To find a crystal with an estimated Vickers hardness of 4.05 GPa, within 0.08 GPa, among 10 crystals of space group R3m, the candidates are calculated successively with PET-OMAD-S+D3(BJ) in UPET.

The candidates, together with their mean nearest-neighbour distances from earlier calculations, are listed below.

| candidate | mean nearest-neighbour distance (Å) |
|---|---|
| Ga3In2P5 | 2.38 |
| Ga5As4P | 2.39 |
| Al4InP5 | 2.36 |
| Al7Sb2As5 | 2.47 |
| AlIn4As5 | 2.55 |
| Ga7Sb2As5 | 2.46 |
| Ga5In2P7 | 2.36 |
| GaAlP2 | 2.34 |
| In7Sb2As5 | 2.64 |
| Al2AsP | 2.37 |

For crystals of space group R3m, earlier results suggest that a larger mean nearest-neighbour distance usually accompanies a lower estimated Vickers hardness, and the candidates are chosen with this in mind.

In7Sb2As5 is calculated first and gives 3.42 GPa.

Being too low, this value points to a crystal with a smaller mean nearest-neighbour distance. AlIn4As5, with 2.55 Å, is calculated next and gives 4.00 GPa.

This crystal is therefore the one sought, and the search ends.